**Dependence of the effective hole mass of MgSn3O4 (P4mm) on pressure**

At which pressure does MgSn3O4 (P4mm) attain an effective hole mass of 0.96 mₑ, to within 0.01 mₑ? This was determined from revTPSS calculations performed with VASP 6.6.1. The structures entering these calculations had been optimized with r2SCAN+D3(BJ). Calculations are available only at the following settings: 0, 0.5, 1 and 2 GPa.

The search started at 0 GPa with a result of 0.84 mₑ. A value below the target at the limiting setting restricted the search to the settings on the opposite side. Accordingly, 1 GPa was chosen for the second run, and it gave 0.90 mₑ.

Drawing a straight line through the two most recent runs gives an estimate of about 2.00 GPa. The nearest setting available is 2 GPa, which yields 0.96 mₑ. At 2 GPa, the result of 0.96 mₑ lies within the tolerance, and the search ends after three runs.